We vary the strain along [010] under uniaxial stress for Al3AsPN (Imm2). The goal is a minimum direct gap of 0.410 eV, within 0.005 eV. The calculations use PBEsol in VASP 6.6.1. Settings in between cannot be run. The allowed settings are -1, -0.5, 0, +0.5 and +1 %.

A first run at -1 % gives 0.340 eV. The first run sits at one end of the available settings. Its value is too low. Settings on one side remain to be tried. Next comes 0 %, with a result of 0.420 eV. One result at -1 % and one at 0 % enclose the target. The next setting, -0.5 %, lies between them. It gives 0.407 eV. This value is close enough to the target. No further runs are needed.